We ask which of 9 crystals of three elements has a formation energy of -1.58 eV/atom, within 0.04 eV/atom. We compute the formation energy for one candidate at a time with PBE in the unnamed code. For guidance, the known mean atomic mass of each candidate appears below.

```
candidate,mean atomic mass (u)
HgPd3C (Pm-3m),106
Pd2SnBi (P-6m2),135
Pt4SiGe3 (R3),128
Ga3InS6 (R3),52
Cr3MoO12 (P4),28
MgZn2Se3 (P3m1),65
LiAgO (P-42m),44
CuAu3I4 (R-3m),145
Ni2CuSb (Heusler),76
```

The choice of candidates follows a trend in earlier results for crystals of three elements. There, a higher mean atomic mass mostly comes with a higher formation energy.

Pt4SiGe3 is calculated first. The result is -0.37 eV/atom. The value lies above the target, so we move to a lower mean atomic mass. Cr3MoO12 has 28 u and gives -1.59 eV/atom. This crystal is therefore the one sought, and the search ends.